At which strain along [100] under uniaxial stress does ZrIn2F6 (C2/m) reach a minimum direct gap of 4.101 eV, within 0.006 eV? Runs with HISS in the unnamed code answer this. Structures were relaxed beforehand with r2SCAN. The grid of settings is fixed at -2, -1, 0, +1 and +2 %, so every run has to use one of these.

The first calculation, at 0 %, returns 4.053 eV.
The value is below target. To find the direction, a second run at +2 % gives 4.105 eV.
This is within tolerance of the target, so the search ends.